## Screening of crystals of space group R3c for a given formation energy

Which of 13 crystals of space group R3c has a formation energy of -0.399 eV/atom, within 0.070 eV/atom? Candidates are run in turn with PBE in VASP 6.6.1.

The candidates and their volumes per atom, as obtained in earlier calculations, are listed here.

<table>
<tr><th>candidate</th><th>volume per atom (Å³)</th></tr>
<tr><td>MnSnO3</td><td>12.2</td></tr>
<tr><td>ScFeO3</td><td>11.3</td></tr>
<tr><td>Ag3PS3</td><td>22.2</td></tr>
<tr><td>GaInS3</td><td>20.8</td></tr>
<tr><td>ZnSiO3</td><td>8.7</td></tr>
<tr><td>LiAgCl3</td><td>21.7</td></tr>
<tr><td>GaInSe3</td><td>24.5</td></tr>
<tr><td>MnGeS3</td><td>17.8</td></tr>
<tr><td>ZnSiS3</td><td>17.3</td></tr>
<tr><td>VRuO3</td><td>10.1</td></tr>
<tr><td>GaInO3</td><td>11.5</td></tr>
<tr><td>PbGeO3</td><td>11.8</td></tr>
<tr><td>AlInSe3</td><td>23.6</td></tr>
</table>

Earlier results for crystals of space group R3c show that those with a larger volume per atom mostly have a higher formation energy. This guides the choice of candidates.

Starting with VRuO3, the calculated formation energy is -1.597 eV/atom. Since the result is below target, GaInS3 is chosen for its larger volume per atom of 20.8 Å³. It gives -0.485 eV/atom. A straight line through the two latest points meets the target near a volume per atom of 21.6 Å³, so LiAgCl3 (21.7 Å³) is chosen. Result: -0.935 eV/atom. The value for LiAgCl3 went the wrong way, which shows that volume per atom is not all that counts. The search proceeds. Since the result is below target, GaInSe3 is chosen for its larger volume per atom of 24.5 Å³. It gives -0.419 eV/atom. The search ends here with this crystal. Total: four runs.